## Finding the strain along [001] under uniaxial stress that gives HfTa4C5 (Immm) the wanted mean nearest-neighbour distance

For HfTa4C5 (Immm), the mean nearest-neighbour distance should come to 2.2426 Å, within 0.0005 Å, and the task is to find the strain along [001] under uniaxial stress that does this. Calculations are made with MACE-MPA-0 in MACE 0.3.16. For reference, the settings that can be run are -1, -0.5, 0, +0.5 and +1 %. Values in between cannot be computed directly.

The run at 0 % comes out at 2.2403 Å.

So far the result is too low. It is known that stretching a crystal usually moves its atoms apart. That points to +0.5 % as the next setting, and it gives 2.2427 Å.

This meets the target of 2.2426 Å within the tolerance, which ends the search.

By interpolation, the value would be exactly 2.2426 Å near +0.479 %.